Search over thickness of a film with (110) faces for a chosen ionisation energy in GaP (zinc blende)

Question: at which thickness of a film with (110) faces does the ionisation energy of GaP (zinc blende) reach 5.30 eV, within 0.01 eV? Answered by calculations with PBE+D3(BJ) in GPAW. The crystal structures were relaxed beforehand with PBEsol. The calculations can be done at 3.8, 5.8, 7.7 and 9.6 Å and at no other settings.

Run 1, at 5.8 Å, gives 5.36 eV. The value is above the target, and the direction is not yet known. Second run at 9.6 Å gives 5.29 eV. That meets the target 5.30 eV within tolerance. Search stopped after two runs.